# Search over strain along [100] under uniaxial stress for the target minimum direct gap of BaSrTi2O6 (Amm2)

The aim here is to find the strain along [100] under uniaxial stress at which BaSrTi2O6 (Amm2) has a minimum direct gap of 2.25 eV, to within 0.01 eV. The runs were done with PBEsol in Quantum ESPRESSO. Calculations are available only at the following settings: -1, -0.5, 0, +0.5 and +1 %.

At 0 %, the starting point, the result is 2.30 eV. That is too high, and one run alone does not show which way to move, so a second run was made at +1 %. It gives 2.25 eV. That meets the target within the tolerance, which ends the search after two runs.